## Searching cadmium-doped crystals that contain cobalt for a target substitution energy

We are looking among 9 cadmium-doped crystals that contain cobalt for one with a substitution energy of 1.484 eV, give or take 0.050 eV. Candidates are calculated one by one with PBEsol in the unnamed code. From earlier calculations, the candidates have the following values of distance to the site's neighbours:

| candidate | crystal structure | defect | mean distance to neighbours (Å) |
|---|---|---|---|
| Li2FeCoO4 | R-3m | Cd-doped, cell of 32 atoms | 2.21 |
| Al6CoNiCu2 | P3m1 | Cd-doped, cell of 30 atoms | 2.70 |
| Co | fcc | Cd-doped, cell of 27 atoms | 2.56 |
| AlCo | CsCl type | Cd-doped, cell of 32 atoms | 2.53 |
| CoTe2 | Pnnm | Cd-doped, cell of 24 atoms | 2.83 |
| GaCo | CsCl type | Cd-doped, cell of 32 atoms | 2.56 |
| AlCo2Si2 | P-3m1 | Cd-doped, cell of 45 atoms | 2.46 |
| AlFeCo2 | Heusler | Cd-doped, cell of 32 atoms | 2.53 |
| CoAg | R-3m | Cd-doped, cell of 32 atoms | 2.71 |

Among cadmium-doped crystals that contain cobalt, those with a larger distance to the site's neighbours mostly have a lower substitution energy, judging by earlier results. That shapes which candidate we try.

Our first run is on Cd-doped AlCo2Si2, which gives 2.389 eV. Above target, so on to Cd-doped GaCo, where the distance to the site's neighbours is larger (2.56 Å). It gives 1.485 eV. That matches the target of 1.484 eV, and the search ends with this crystal.